Tuning the lattice parameter c of InN (wurtzite) by share of In replaced by Ga

This search aimed to find the share of In replaced by Ga that brings the lattice parameter c of InN (wurtzite) to 5.5936 Å, within 0.0300 Å. All runs used PET-OMAD-S in UPET 0.3.1. Calculations could be set up at 0, 25, 50, 75 and 100 % and at no other settings.

At 0 %, the first calculation gave 5.7233 Å.

After the first run at the end of the range gave too high a value, the only settings left were on one side of it. We ran 50 % next. The result was 5.4598 Å.

A straight line through the last two runs reached the target at about 25 %. The nearest available setting was 25 %, which gave 5.6074 Å.

With that, the target was met and the search was closed.